The task is to find which of 10 crystals of space group Cm has a band gap of 1.8 eV, within 0.1 eV. Single-candidate runs with r2SCAN in VASP 6.6.1 are used.

For each candidate, the formation energy from earlier calculations is as follows.

| candidate | formation energy (eV/atom) |
|---|---|
| Si5Sn3 | 0.23 |
| ScAlO3 | -3.48 |
| GaB3P4 | -0.32 |
| HfTiSi3Ge | -0.50 |
| MgSiO3 | -2.75 |
| Al3InS6 | -1.10 |
| Al3GaS6 | -1.12 |
| Zn2BeHg3S6 | -0.54 |
| Ta4WMoC2N4 | -0.78 |
| Ti2FeRuO6 | -2.18 |

Earlier results for crystals of space group Cm show that those with a higher formation energy mostly have a smaller band gap. This guides the choice of candidates.

The first candidate is GaB3P4. Its band gap comes out as 0.6 eV.

Below target, so the next choice is Al3GaS6, with a lower formation energy of -1.12 eV/atom. It yields 2.1 eV.

A straight line through the previous two results gives a formation energy of about -0.96 eV/atom for the target. Next is Al3InS6 (-1.10 eV/atom), the nearest remaining, with 1.8 eV.

This crystal satisfies the tolerance for the target value 1.8 eV, which ends the search after three runs.